### Finding the biaxial strain in the (0001) plane that gives FeCo7 (P-6m2) the volume per atom I want

To find the biaxial strain in the (0001) plane at which FeCo7 (P-6m2) has a volume per atom of 10.532 Å³ (within 0.020 Å³), I ran a series of PBEsol calculations with VASP 6.6.1. The choice is restricted to -0.8, 0, +0.8 and +1.6 %, since those are the only settings at which runs can be made.

Starting at -0.8 %, the calculation yields 10.313 Å³. The value so far is too low, and since stretching a crystal usually gives it more volume, the next setting to try is 0 %, which gives 10.431 Å³. A linear estimate from the last two results points to roughly +0.68 %. Running at +0.8 %, the nearest setting to that, gives 10.545 Å³. This is close enough to 10.532 Å³: +0.8 % gives 10.545 Å³, found in three runs.